Matching the maximum zone-centre phonon frequency without LO shift of InN (wurtzite) to a goal through the pressure

At what pressure does the maximum zone-centre phonon frequency without LO shift of InN (wurtzite) come to 571.9 cm⁻¹, within 1.0 cm⁻¹? Calculations with PBE+D3(BJ) in VASP answer this. The available settings are limited to 0, 1.5, 3 and 4.5 GPa.

Our first try is at 0 GPa, which gives 555.0 cm⁻¹. The value from the first run, made at one end of the range of settings, is too low. The remaining candidates all lie on one side of it. Taking 1.5 GPa next, we get 563.6 cm⁻¹. A straight line through the last two runs reaches the target at about 2.9 GPa. The nearest setting available is 3 GPa, which gives 571.9 cm⁻¹. This is close enough to the target, and no further runs are needed.